Search over strain along [100] under uniaxial stress for a target volume per atom in ZrTiSi2 (Pmn2_1)

At which strain along [100] under uniaxial stress does the volume per atom of ZrTiSi2 (Pmn2_1) come to 16.207 Å³, to within 0.020 Å³? Calculations with PET-OMat-S in UPET 0.3.1 are used to answer this. Calculations are available only at the following settings: -3, -1.5, 0, +1.5 and +3 %.

The search begins at 0 %, where the result is 16.374 Å³. So far the result is too high. It is known that stretching a crystal usually gives it more volume. The search therefore moves to −3 %, which yields 16.204 Å³. This is close enough to the target of 16.207 Å³ to satisfy the tolerance. The search therefore ends, having required two runs. An interpolation between the calculated points places the exact value of 16.207 Å³ at roughly −2.95 %.